Among 13 crystals of three elements, one with a maximum zone-centre phonon frequency without LO shift of 350 cm⁻¹, within 20 cm⁻¹, is sought. The maximum zone-centre phonon frequency without LO shift is obtained with PET-OMAD-S in UPET 0.3.1, one candidate per run. For each candidate, the volume per atom from earlier calculations is given below.

| candidate | structure | volume per atom (Å³) |
|---|---|---|
| Hf2SiC | R-3m | 15.3 |
| Nb3MoN4 | Pm-3m | 10.4 |
| LaAuO2 | R-3m | 18.9 |
| Cu3TeC | Pmmm | 14.8 |
| HfTiSi4 | F222 | 14.9 |
| WMo2N3 | P-3m1 | 9.8 |
| LiBiTe2 | R-3m | 28.4 |
| HfSiSe4 | Cmmm | 22.8 |
| MoTeS | F-43m | 21.8 |
| Si3GeO8 | Pmmm | 8.2 |
| In2AuSb2 | P2/c | 24.6 |
| NaLiTe | P4/nmm | 24.4 |
| In2SbN | P-4m2 | 23.6 |

The candidates are crystals of three elements. For such crystals of three elements, earlier results link a larger volume per atom with a lower maximum zone-centre phonon frequency without LO shift in most cases. The choice relies on this link.

1. The first calculation, for LiBiTe2, yields a maximum zone-centre phonon frequency without LO shift of 212 cm⁻¹.
2. Since the value is below the target, a crystal with a smaller volume per atom is chosen next. This is NaLiTe (24.4 Å³), which gives 354 cm⁻¹.

This is within the tolerance. The search ends after two runs with this crystal.